The ionisation energy of films with (10-10) faces and the choice of a crystal

An ionisation energy of 3.182 eV, within 0.100 eV, is sought among 12 films with (10-10) faces, calculating the candidates one by one with PBEsol in the unnamed code. Earlier calculations supply the band gap of the candidates, which the table below collects.

| candidate | crystal structure | film | band gap (eV) |
|---|---|---|---|
| MgO(10-10) | – | 12 Å, Mg at the surface | 3.1 |
| MgZnSe2(10-10) | R-3m | 6.6 Å | 0.3 |
| WTeO6(10-10) | R-3 | 4.4 Å | 1.1 |
| Zn2CdSe3(10-10) | P6_3mc | 3.5 Å | 1.9 |
| CrF3(10-10) | R-3c | 7.1 Å | 0.4 |
| PbSnS2(10-10) | R-3m | 4.8 Å | 0.9 |
| ThNa2F6(10-10) | P-62m | 5.2 Å | 6.3 |
| Cs5RbCl6(10-10) | P-3m1 | 12.6 Å | 3.3 |
| In6SbAs3P2(10-10) | P31m | 6.4 Å | 0.9 |
| ZrSiC2(10-10) | P6_3mc | 14.3 Å | 0.2 |
| CdO(10-10) | wurtzite | 9.4 Å | 0.4 |
| AlInCu2O4(10-10) | P-3m1 | 10.6 Å | 0.5 |

Earlier results for films with (10-10) faces show that those with a larger band gap mostly have a higher ionisation energy. The choice of candidate follows this rule. First, Cs5RbCl6(10-10) is calculated, giving 5.372 eV. Too high. Moving to a smaller band gap, the next candidate is CdO(10-10) (0.4 eV), which gives 5.705 eV. Against expectation from the band gap, the result for CdO(10-10) lies further from the target. Further candidates follow. Since the result lies above the target, the next candidate should have a smaller band gap. The choice is ZrSiC2(10-10) (0.2 eV), giving 3.241 eV. This crystal is therefore the one sought, found after three runs.